To find the pressure at which La2MgS4 (spinel) had a density of 3.795 g/cm³, within 0.010 g/cm³, a series of PET-OMat-S calculations was run in UPET. The calculations were restricted to the settings 0, 1.5, 3 and 4.5 GPa, and no other values were accessible.

At 4.5 GPa, the first run gave 3.880 g/cm³.

Because pressure raises the density, and the value obtained so far was too high, the appropriate next setting was 3 GPa. It gave 3.795 g/cm³. Since this fell within the tolerance, the search stopped after two runs.